Here the question is which of 14 films with (010) faces reaches a minimum direct gap of 3.5 eV, give or take 0.1 eV. The minimum direct gap is computed for one candidate at a time, with r2SCAN in VASP.

From earlier calculations we already know the mean nearest-neighbour distance of every candidate, as the following table shows.

```
candidate           crystal structure    film  mean nearest-neighbour distance (Å)
CaCd2C3N6(010)                   C2/m  10.7 Å                                 1.50
Sc5GaN6(010)                     C2/m  14.1 Å                                 2.14
KTlO(010)                        C2/m   3.6 Å                                 2.44
AlGaInAs3(010)                   Imm2   4.1 Å                                 2.43
ZrO2(010)                      P2_1/c  10.4 Å                                 2.04
ZnAsS(010)                       Pnma   3.7 Å                                 2.29
KCSN(010)                        Pbcm  13.1 Å                                 1.71
GaAlSb2(010)                   Pmc2_1  15.0 Å                                 2.65
Al3GaIn2As3P3(010)                 Cm  12.1 Å                                 2.40
Al2GaAs2P(010)                   Imm2  17.8 Å                                 2.39
BaSnS2(010)                    P2_1/c  18.1 Å                                 2.70
Ga2InAs3(010)                    Imm2  12.5 Å                                 2.47
K4HfCS6(010)                     Imm2  11.3 Å                                 2.38
ZrGeO4(010)                    P2_1/c   4.7 Å                                 1.86
```

Among films with (010) faces, a larger mean nearest-neighbour distance has mostly gone with a smaller minimum direct gap in earlier results. This guides which candidate to try next.

The first candidate is Al2GaAs2P(010), and its minimum direct gap comes out as 1.9 eV. This is too low, so we move to a crystal with a smaller mean nearest-neighbour distance: ZrGeO4(010), with 1.86 Å. It gives 3.5 eV. This crystal meets the target within the tolerance, and no further candidates need to be checked.